Here, 11 crystals of space group R3m are candidates, and the task is to find one whose elastic constant C33 is 74.79 GPa, within 5.00 GPa. Elastic constant C33 is calculated for each in turn with PET-OMAD-S in UPET. Values of the volume per atom from earlier calculations are collected below for all candidates.

| candidate | volume per atom (Å³) |
|---|---|
| CdSnN2 | 15.699 |
| AlGa3P3N | 17.550 |
| ZnHgTeS | 26.514 |
| AlInBiAs | 29.956 |
| YScN2 | 15.969 |
| NbVPC | 12.252 |
| Si5Ge4Sn | 22.336 |
| Ga7Sb6As | 27.673 |
| Mg2TeS | 27.525 |
| ZnCd4Te5 | 32.983 |
| MgZn3HgS5 | 20.999 |

The choice is guided by earlier results for crystals of space group R3m: those with a larger volume per atom mostly have a lower elastic constant C33. First, NbVPC is calculated, giving 318.05 GPa. Too high. Next comes ZnCd4Te5, whose volume per atom is larger at 32.983 Å³, and it gives 72.28 GPa. With the target of 74.79 GPa met within the tolerance, this crystal is the one that was looked for.